At what biaxial strain in the (0001) plane does the mean nearest-neighbour distance of SiC (P6_3mc) reach 1.8976 Å, to within 0.0010 Å? We answer this with calculations using PET-OMat-S in UPET. Calculations can only be run at the following settings: 0, +0.5, +1 and +1.5 %.

A first run at 0 % yields 1.8944 Å.

The value so far is too low. Since stretching a crystal usually moves its atoms apart, the next setting should be +0.5 %, which gives 1.8999 Å. The search ends without a match. Settings 0 % and +0.5 % are neighbours and their results lie on either side of 1.8976 Å, but both miss the tolerance. Of the two, +0.5 % comes closest with 1.8999 Å. Joining the two results with a straight line gives an estimate of about +0.29 % for the target.